The question is at which share of Ga replaced by Al the formation energy of Ga5InAs6 (P3m1) reaches −0.399 eV/atom. A tolerance of 0.007 eV/atom is allowed. Calculations with PET-MAD-S 1.6+D3(BJ) in UPET 0.3.1 answer it. Only the following settings can be computed: 0, 20, 60, 80 and 100 %.

A run at 20 % comes first. It returns −0.428 eV/atom. The value lies below the target. The direction is not yet known. So we try 0 %, which gives −0.402 eV/atom. That lies within the tolerance. The search took two runs.